We want the density of CdO (rock salt) to be 8.395 g/cm³, within 0.020 g/cm³. The question is which biaxial strain in the (001) plane gives this. Calculations with LDA in CP2K answer it. The runs can be done at -2, -1, 0, +1 and +2 %. No other settings are possible.

First, a run at −2 %. This gives 8.545 g/cm³.

The value so far is too high. We know that stretching a crystal usually lowers its density. So the next setting is 0 %, on the side this points to. It gives 8.383 g/cm³.

That is within the tolerance, and no further run is needed.

The exact target of 8.395 g/cm³ would lie at about −0.15 %, by interpolation between the runs.